Picking a crystal by its band gap from among crystals of space group P-3m1 that contain sulfur

Among 10 crystals of space group P-3m1 that contain sulfur, I looked for a band gap of 0.27 eV to within 0.02 eV, calculating one candidate at a time with rev-vdW-DF2 in CP2K.

The table below lists the volume per atom for every candidate, taken from earlier calculations.

| candidate | volume per atom (Å³) |
|---|---|
| ZrSeS | 23.994 |
| Nb2SnS6 | 20.369 |
| PtSnSe2S2 | 22.415 |
| TiSeS | 20.482 |
| ZrSn2S6 | 22.941 |
| ReMoS4 | 17.863 |
| HfSeS | 23.582 |
| HfWS4 | 19.799 |
| HfTi3S8 | 19.343 |
| Hf2Se3S | 24.504 |

Among crystals of space group P-3m1 that contain sulfur, earlier results suggest that a larger volume per atom mostly goes with a larger band gap. That gave me a way to choose. I started with HfWS4, which gives 0.00 eV. The result is below the target, so I picked PtSnSe2S2, whose volume per atom is larger at 22.415 Å³. It gives 0.28 eV. With this, the search is over: this crystal is the one I was after.